For CsCl (CsCl type), the question was at which thickness of a film with (110) faces its band gap would equal 4.414 eV, to within 0.008 eV. Runs with LDA in GPAW were made to answer it. Only the settings 8.4, 11.2, 14 and 16.8 Å were available for the runs.

The first run, at 11.2 Å, gave 4.537 eV. The value was too high. Since one run alone did not show which way to go, a second run followed at 16.8 Å, giving 4.583 eV. Since the last step had led away from the target, the search turned to the other side, to 8.4 Å, which gave 4.418 eV. This was within the tolerance, and the search ended there.